# Searching crystals of space group P2_1/m for a given band gap

The aim is to find, among 11 crystals of space group P2_1/m, one with a band gap of 2.701 eV (tolerance 0.200 eV). Each candidate is calculated in turn with PBEsol in SIESTA 5.4.2. All calculations use structures relaxed previously with PBE.

For guidance, the known mean atomic mass of every candidate is listed below.

| candidate | mean atomic mass (u) |
|---|---|
| Si2GeN4 | 26 |
| ZrTiO4 | 34 |
| ScGaInN3 | 45 |
| ZrTiS4 | 45 |
| CaMgH4 | 11 |
| Ge2SiN4 | 33 |
| PdPtSiGe | 101 |
| Pt2SiGe | 123 |
| GeSn2N4 | 52 |
| RbPH2O4 | 23 |
| CsPH2O4 | 29 |

The choice is guided by earlier results for crystals of space group P2_1/m, where a higher mean atomic mass mostly came with a smaller band gap.

The calculated band gap of Si2GeN4, the first candidate, is 3.422 eV. Too high. Moving to a higher mean atomic mass, I ran ZrTiO4 (mean atomic mass 34 u) and got 2.788 eV. That is close enough to 2.701 eV to be within the tolerance, so this crystal is the one sought.